**Pressure required for a target Drude plasma energy in NbB2 (P6/mmm)**

This section determines the pressure for which NbB2 (P6/mmm) has a Drude plasma energy of 8.627 eV, with a tolerance of 0.010 eV. The calculations were done with VASP at the PBE level. Runs are limited to 0, 2.5, 5 and 10 GPa.

At 0 GPa, the calculated value is 8.405 eV. The first run used a setting at one end of the range, and its result was too low. Only settings on one side of it remain, so 2.5 GPa is run next. It gives 8.457 eV. A straight line through the last two runs reaches the target at about 10.7 GPa. The nearest available setting is 10 GPa, which gives 8.626 eV. This meets the target of 8.627 eV within the tolerance, and the search stops here.

The following table lists all runs in chronological order.

```
pressure (GPa)  Drude plasma energy (eV)
0                                  8.405
2.5                                8.457
10                                 8.626
```